It was to be determined which of 13 crystals of space group Fm-3m that contain bromine has a lattice parameter a of 10.927 Å within 0.040 Å. Candidates were calculated one after the other using UPET at the PET-OMat-S level. Known values of the mean atomic mass for the candidates are listed as follows.

```
candidate   mean atomic mass (u)
Cs2AlAgBr6                 88.01
Rb2CuPbBr6                 92.11
Cs2CaZnBr6                 85.07
Cs2GaAgBr6                 92.28
Cs2CuPbBr6                101.60
Cs2TlBiBr6                115.86
Li6VBr2Cl6                 31.01
Na2CuPbBr6                 79.61
Cs2RbAsBr6                 90.56
Cs2InAgBr6                 96.79
Cs2AgSbBr6                 97.49
Li6VBr8                    48.79
K2CuPbBr6                  82.84
```

In earlier results for crystals of space group Fm-3m that contain bromine, candidates with a higher mean atomic mass mostly showed a larger lattice parameter a as well. The search is directed accordingly.

Cs2InAgBr6 was calculated first, yielding a lattice parameter a of 11.213 Å.

The value exceeds the target. Accordingly, K2CuPbBr6, whose mean atomic mass is lower at 82.84 u, was calculated next and yielded 11.027 Å.

Drawing a straight line through the previous two results pointed to a mean atomic mass of about 75.34 u. Among those left, Na2CuPbBr6 (79.61 u) was closest. Its result was 10.954 Å.

The target of 10.927 Å is thus met within the tolerance, and the search is concluded after three runs.